Searching among crystals that contain nickel for a crystal with a chosen density

Which of 10 crystals that contain nickel has a density of 10.045 g/cm³, to within 0.100 g/cm³? The density is calculated for one candidate after another with N12 in VASP. For all candidates the mean atomic mass is known in advance, as the table shows.

```
candidate            mean atomic mass (u)
Ni3AuSn2 (P6/mmm)                  101.74
NiCuPdSn (Pmmm)                     86.84
NiPtGe2 (Pmc2_1)                    99.76
InNiCuPd (Pmmm)                     85.87
Sc3Al3Ga2Ni (P-62m)                 45.99
Al4Ni5Cu (P4/mmm)                   46.49
InNi3Sn2 (P6/mmm)                   88.05
Ni3Sn2Sb (P6/mmm)                   89.21
SrNiGe3 (I4mm)                      72.84
InNi2Cu (I4/mmm)                    73.94
```

Guiding the choice is a rule from earlier results for crystals that contain nickel: a higher mean atomic mass mostly comes with a higher density.

A first calculation on NiCuPdSn yields 10.209 g/cm³.

Since the result is above the target, InNi2Cu is chosen next for its lower mean atomic mass of 73.94 u. Its result is 9.529 g/cm³.

From the last two results, a straight line points to a mean atomic mass of about 83.73 u. Closest to that is InNiCuPd, with 85.87 u, which gives 10.111 g/cm³.

Here the result is within the tolerance around the target 10.045 g/cm³, so this is the crystal sought.